The goal is to find, among 10 crystals with the spinel structure that contain selenium, a crystal whose Young's modulus is 42 GPa to within 2 GPa. The Young's modulus was computed with MACE-MPA-0 in MACE 0.3.16, candidate by candidate.

Earlier calculations give the following formation energy for the candidates:

```
candidate  formation energy (eV/atom)
ZnFe2Se4                      -0.3387
LiTi2Se4                      -1.1537
Zr2AuSe4                      -1.0440
CaMn2Se4                      -0.7704
V2ZnSe4                       -0.6642
CaNi2Se4                      -0.4795
MgCr2Se4                      -0.7285
CaFe2Se4                      -0.5039
ZnCo2Se4                      -0.3926
CaY2Se4                       -1.8876
```

Looking at earlier results for crystals with the spinel structure that contain selenium, those with a higher formation energy tend to have a higher Young's modulus. I used that to pick candidates.

First up: CaY2Se4, with a Young's modulus of 22 GPa. The value falls short, so the search moves to a higher formation energy. LiTi2Se4, with -1.1537 eV/atom, comes out at 41 GPa. It's within the tolerance, so this is the one. Total: two runs.